At which biaxial strain in the (001) plane does the in-plane stress of HfO2 (Pca2_1) reach −3.95 GPa, within 0.70 GPa? We answer this with PBEsol calculations in GPAW. We can run the calculation only at -1.5, -0.75, +0.75 and +1.5 %.

At −1.5 %, the starting point, the calculation yields −7.70 GPa. The value so far is too low. Since more stretching needs more tensile stress, the next run moves to −0.75 %, which gives −3.76 GPa. With this value inside the tolerance, the search stops. It takes two runs in all.